The aim is to find, among 14 crystals of space group Pm that contain nitrogen, one whose minimum direct gap is 1.6 eV to within 0.1 eV. Each candidate is calculated in turn with r2SCAN, using VASP. Below is the volume per atom of each candidate, as found in earlier calculations.

| candidate | volume per atom (Å³) |
|---|---|
| Zr2As3S12N | 25.2 |
| Al3In2B3N8 | 9.7 |
| HfSi3Ge2N8 | 12.0 |
| SiGe5N8 | 12.0 |
| Ge3Sn3N8 | 14.3 |
| YGaIn2N4 | 15.0 |
| AlInB2N4 | 10.3 |
| Y3AlN4 | 15.7 |
| AlGaIn2N4 | 13.2 |
| YScIn2N4 | 12.9 |
| Sc2Al3B3N8 | 9.5 |
| HfSi4GeN8 | 11.7 |
| ScAl3N4 | 11.3 |
| Si4GeSnN8 | 11.6 |

In earlier results for crystals of space group Pm that contain nitrogen, the ones whose volume per atom is larger mostly have a minimum direct gap that is smaller, so the volume per atom is a useful guide here.

1. Our first calculation is for Zr2As3S12N and gives 1.4 eV.
2. Below the target. YGaIn2N4 has a smaller volume per atom, 15.0 Å³, and gives 1.1 eV.
3. With YGaIn2N4, the result went the wrong way despite the rule of thumb. The volume per atom is not the whole story, but we continue. A crystal with a smaller volume per atom is required because the result lies below the target. AlGaIn2N4, with a volume per atom of 13.2 Å³, is calculated next and gives 1.0 eV.
4. The step to AlGaIn2N4 went against expectations and away from the target. The volume per atom alone does not decide the outcome, and we continue from here. To raise the value, you take ScAl3N4, with a smaller volume per atom (11.3 Å³), and obtain 4.3 eV.
5. Following a straight line through the two latest results, we aim for a volume per atom of about 12.9 Å³. That points to YScIn2N4 (12.9 Å³), which gives 1.6 eV.

The calculation for YScIn2N4 gives 1.6 eV and meets the target. The search took five runs.